## GaInP2 (P-4m2): finding the biaxial strain in the (001) plane that gives the wanted density

Our target is a density of 4.51 g/cm³ for GaInP2 (P-4m2), within 0.01 g/cm³. We vary the biaxial strain in the (001) plane and calculate each setting with PBEsol in SIESTA 5.4.2. We restrict the search to -1.5, 0, +1.5 and +3 %, since the setup allows runs at these settings only.

We start at 0 % and get 4.45 g/cm³.

The result so far is too low. Since stretching a crystal usually lowers its density, the search moves to −1.5 %, which gives 4.51 g/cm³.

The result matches 4.51 g/cm³ within the tolerance, and the search stops after two runs.